Calculations with PBEsol in VASP are run on 11 crystals that contain hafnium, one after the other, until one has a formation energy of -3.366 eV/atom within 0.050 eV/atom. The mean nearest-neighbour distance of each candidate is known from earlier calculations:

| candidate | structure | mean nearest-neighbour distance (Å) |
|---|---|---|
| Hf4P4C | I4/mmm | 2.416 |
| Hf3W3Sb2 | R32 | 2.704 |
| Hf3VN4 | P4/mmm | 2.149 |
| Hf3Ti2TaN6 | C2/m | 2.175 |
| Hf2TiV2N5 | Immm | 2.101 |
| ZrHf4C5 | R-3m | 2.306 |
| ScHfGa4 | Pmmm | 2.616 |
| HfTiS4 | Pc | 2.418 |
| Zr2HfAlN4 | Pmm2 | 2.157 |
| ZrHfTi2O8 | P2 | 1.946 |
| HfTiSe4 | Cmmm | 2.538 |

For crystals that contain hafnium, a larger mean nearest-neighbour distance mostly goes with a higher formation energy. The choice of candidate follows this.

ScHfGa4 is calculated first. The formation energy is -0.503 eV/atom. The value is above the target, so we pick a smaller mean nearest-neighbour distance. ZrHfTi2O8 has 1.946 Å and gives -3.353 eV/atom. This is the crystal sought. The search ends after two runs.